Finding the share of Ga replaced by In that gives AlGa3P4 (Amm2) its wanted mean nearest-neighbour distance

For AlGa3P4 (Amm2), we search for the share of Ga replaced by In that yields a mean nearest-neighbour distance of 2.417 Å within 0.005 Å, running PET-OMAD-S calculations in UPET 0.3.1. Runs are available at 0, 33.3, 66.7 and 100 % and at no other settings.

A first run at 0 % returns 2.357 Å. Because the opening run already sits at the end of the range and falls short of the target, the search can only continue in one direction. The next run uses 33.3 % and yields 2.380 Å.

The two most recent runs define a straight line that meets the target at about 87 %. The run at 100 %, the nearest available setting, gives 2.456 Å. The linear estimate from the last two runs points to about 66 %. We run the nearest available setting, 66.7 %, and obtain 2.418 Å. This is within the tolerance of the target value, so the search ends.